# Determination of the biaxial strain in the (001) plane that yields a prescribed mean nearest-neighbour distance in Sr2ZrRuO6 (I4/m)

The biaxial strain in the (001) plane at which the mean nearest-neighbour distance of Sr2ZrRuO6 (I4/m) reaches 2.1349 Å, within 0.0020 Å, is sought here by calculations with r2SCAN in VASP. The settings considered here are restricted to 0, +1.5, +3 and +4.5 %.

An initial run is made at 0 % and results in 2.1247 Å.

It is known that stretching a crystal usually moves its atoms apart. With the current value too low, the calculation was therefore repeated at +1.5 %, which yielded 2.1347 Å. With this value, the target of 2.1349 Å is met within the tolerance, so the search was ended after two runs.